### Screening crystals of space group P3m1 that contain arsenic by Young's modulus

This report follows a search among 11 crystals of space group P3m1 that contain arsenic. The target is a Young's modulus of 76.0 GPa within 0.9 GPa, and we calculate each candidate with PET-OMat-S+D3(BJ) in UPET 0.3.1. The table shows the formation energy of every candidate, taken from earlier calculations.

```
candidate      formation energy (eV/atom)
Ga4In4Sb4As3P                     −0.1322
Ga5InAs6                          −0.2485
Al4Ga2Sb4AsP                      −0.1553
AlGa2In3As6                       −0.2147
Al3Ga3As5P                        −0.3728
Al2SbAs                           −0.1926
In2SbAs                           −0.0782
Ga5InSb3As3                       −0.1373
Ga4In2Sb3As3                      −0.1385
Al3SbAs2                          −0.2586
Al2GaSbAs2                        −0.2293
```

Among crystals of space group P3m1 that contain arsenic, a higher formation energy mostly goes with a lower Young's modulus, according to earlier results. The search uses this to pick candidates.

The first candidate is Ga5InAs6, and its Young's modulus comes out at 87.0 GPa. The result is too high, so we move to a crystal with a higher formation energy: Al2SbAs, with −0.1926 eV/atom. It gives 80.4 GPa. A linear estimate from the last two results suggests a formation energy of roughly −0.1553 eV/atom. The closest remaining candidate is Al4Ga2Sb4AsP, with −0.1553 eV/atom, whose calculation yielded 79.8 GPa. Too high. We therefore turn to Ga5InSb3As3, whose formation energy is higher at −0.1373 eV/atom, and obtain 75.7 GPa. The result identifies this crystal as the one sought, which completes the search.